Target: mean nearest-neighbour distance of 1.9188 Å, within 0.0300 Å, among 11 crystals of three elements. Method MACE-MPA-0, program MACE, one candidate per run.

The mean atomic mass, already known, is listed for each candidate:

| candidate | mean atomic mass (u) |
|---|---|
| Hf2SeS3 (Imm2) | 88.69 |
| In3Sb2As (P3m1) | 110.48 |
| Al3InO6 (R32) | 29.18 |
| Co4Ni5Pd (P4/m) | 63.56 |
| WMo3N4 (P3m1) | 65.96 |
| YGa5N6 (Cm) | 43.46 |
| LaInO3 (Pnma) | 60.35 |
| Ni3Cu2Sn2 (C2/m) | 77.23 |
| Zr3Si3N8 (C2) | 33.57 |
| Ni3Cu3Sn2 (R3m) | 75.52 |
| FeCoSi4 (Fd-3m) | 37.85 |

Earlier results for crystals of three elements show that those with a higher mean atomic mass mostly have a larger mean nearest-neighbour distance. This trend, which holds for crystals of three elements, was used to guide the choice.

First run, Ni3Cu2Sn2: mean nearest-neighbour distance 2.4830 Å. Above target, hence a candidate with a lower mean atomic mass: Al3InO6 (mean atomic mass 29.18 u) gives 1.9070 Å. The crystal sought is therefore this one. No further candidates were examined.